At which biaxial strain in the (001) plane does the volume per atom of TiH (P4_2/mmc) come to 9.95 Å³, within 0.02 Å³? This is answered with calculations using r2SCAN in GPAW. The choice is limited to -2.4, -1.2, 0, +1.2 and +2.4 %, because runs were possible only at these settings.

The first run, at 0 %, gives 9.90 Å³.
Up to this point the value was too low. It is known that stretching a crystal usually gives it more volume, so the search moved to +2.4 % and obtained 10.15 Å³.
The runs at 0 % and +2.4 % enclose the target, so we continue at +1.2 % in between. This gives 10.02 Å³.
No available setting meets the target. The results for 0 % and +1.2 % enclose 9.95 Å³, yet both lie outside the tolerance. Of these, 0 % comes closest with 9.90 Å³. Interpolating in a straight line gives about +0.5 % for the setting that would match.